La2TaSbO8 (Cm): the biaxial strain in the (010) plane at which a target minimum direct gap is reached

It is to be determined at which biaxial strain in the (010) plane a minimum direct gap of 3.351 eV ± 0.007 eV is obtained for La2TaSbO8 (Cm). PBEsol calculations are run in CP2K 2026.2 for this. Only the settings -1, 0, +1 and +2 % can be used for the runs.

First, 0 % is tried. This gives 3.396 eV. The value is too high. Since the direction is not yet known, +2 % is tried next, and 3.330 eV is obtained.

Linear estimation from the last two runs points to about +1.4 %, so +1 % is used as the nearest setting. This yields 3.365 eV. The target of 3.351 eV could not be met within the tolerance. It lies between the results for +1 % and +2 %, two neighbouring settings, of which +1 % comes closer with 3.365 eV. Interpolating linearly between the two results, 3.351 eV is reached at about +1.4 %.